For BeSiN2 (I-42d), we search for the strain along [001] under uniaxial stress that gives a volume per atom of 8.315 Å³ within 0.005 Å³, calculating each setting with PBEsol in VASP 6.6.1. Keep in mind that calculations are available only at -1.6, -0.8, 0, +0.8 and +1.6 %, so the answer has to be one of these settings.

Starting at 0 %, we find 8.340 Å³. So far the result is too high. Recall that stretching a crystal usually gives it more volume. Following that, we try -1.6 % next and obtain 8.291 Å³. Fitting a straight line to the last two results suggests -0.82 %. Rounding to the nearest available setting, we run -0.8 % and get 8.315 Å³. That is close enough to the target of 8.315 Å³, and the search ends after three runs.

Below, the runs described above are listed in the order in which they were carried out.

| strain (%) | volume per atom (Å³) |
|---|---|
| 0 | 8.340 |
| -1.6 | 8.291 |
| -0.8 | 8.315 |